The aim is to find the biaxial strain in the (001) plane that brings the volume per atom of CaCl2 (fluorite) to 25.46 Å³, to within 0.06 Å³. Calculations use PBEsol in VASP 6.6.1. We can run at 0, +1, +2 and +3 % only.

The first run, at 0 %, gives 24.27 Å³. Next comes +2 %, chosen because stretching a crystal usually gives it more volume and the value so far is too low. This run gives 25.08 Å³.

Drawing a straight line through the last two points puts the target near +2.9 %. We run the closest available setting, +3 %, and get 25.49 Å³. That is close enough to the target of 25.46 Å³, and the search stops here.